## Finding the thickness of a film with (010) faces at which NiGe (Pnma) has the desired surface energy

The question is at which thickness of a film with (010) faces the surface energy of NiGe (Pnma) reaches 1.434 J/m², within 0.009 J/m². I answered it with PBE calculations in VASP. We can run the calculations at 3.5, 5.2, 7 and 8.7 Å and at no other setting.

A first calculation at 7 Å returns 1.406 J/m². This falls short of the target. A second run at 3.5 Å is needed to see which way to move, and it gives 1.164 J/m². The last change went in the wrong direction, so the next run is at 8.7 Å on the other side. That gives 1.429 J/m². This is close enough to 1.434 J/m², and the search ends after three runs.